# Searching crystals with the zinc-blende structure for a target minimum direct gap

Using G0W0@LDA in ABINIT 10.8.3, the minimum direct gap was computed candidate by candidate to find, among 11 crystals with the zinc-blende structure, one at 1.8 eV within 0.3 eV. Structural relaxation had been performed beforehand with PBE.

The table below gives the known mean atomic mass of each candidate.

```
candidate  mean atomic mass (u)
BN                        12.41
MgS                       28.18
PbTe                     167.40
SiC                       20.05
AlAs                      50.95
BP                        20.89
AlN                       20.49
SiGe                      50.36
AlP                       28.98
GaP                       50.35
LiCl                      21.20
```

Earlier results for crystals with the zinc-blende structure showed that those with a higher mean atomic mass mostly had a smaller minimum direct gap. This trend guided the choice of candidates.

The search started with LiCl and obtained 8.8 eV. The value lay above the target, and the search moved to a higher mean atomic mass. The candidate PbTe, with a mean atomic mass of 167.40 u, gave 1.8 eV. This value fell within the tolerance, so the crystal was accepted and the search was concluded.